# Finding the thickness of a film with (110) faces that gives SrC2 (I4/mmm) a chosen band gap

The aim is to find the thickness of a film with (110) faces for which SrC2 (I4/mmm) has a band gap of 1.85 eV, with a tolerance of 0.02 eV. Each run is a calculation with PBEsol in Quantum ESPRESSO. The crystal structures were relaxed beforehand with a different method, r2SCAN. Keep in mind that runs exist for 5.8, 8.7, 11.6 and 14.6 Å only.

The search begins with a run at 11.6 Å. The result is 1.60 eV. Too low. Since one point says nothing about the direction, we make a second run at 8.7 Å, which gives 1.66 eV. We are closer but not yet there, so the next run goes further, to 5.8 Å, and gives 1.86 eV. Since this is within the tolerance, the search is complete.